I want to find, among 9 crystals of space group P3m1, one with a Fermi velocity of 6.343 ×10⁵ m/s within 0.100 ×10⁵ m/s. Each candidate is calculated separately with TPSS in VASP 6.6.1. I did not relax the structures again, as this had been done beforehand with PBE.

The table lists the mean atomic mass, which I already have for all candidates.

```
candidate	mean atomic mass (u)
TaRuN2	77.5
TaNbN2	75.5
Hg2PBr	128.0
In2CO	64.4
Si3C	24.1
CoPdPt	120.1
InAuSn	143.5
FeCoPd	73.7
Hg2BiBr	172.5
```

In earlier results for crystals of space group P3m1, the Fermi velocity is mostly higher when the mean atomic mass is higher. This tells me which candidate to try.

1. First I calculate In2CO: 4.223 ×10⁵ m/s.
2. To bring the value up I need a higher mean atomic mass, so I calculate CoPdPt (120.1 u) and find 3.803 ×10⁵ m/s.
3. The result for CoPdPt moved away from the target, against the rule of thumb. So the mean atomic mass is not all that counts, and I continue the search. Since that falls short, I pick Hg2BiBr, with the higher mean atomic mass of 172.5 u. Its result is 6.283 ×10⁵ m/s.

With this I have found the crystal for the target of 6.343 ×10⁵ m/s after three runs.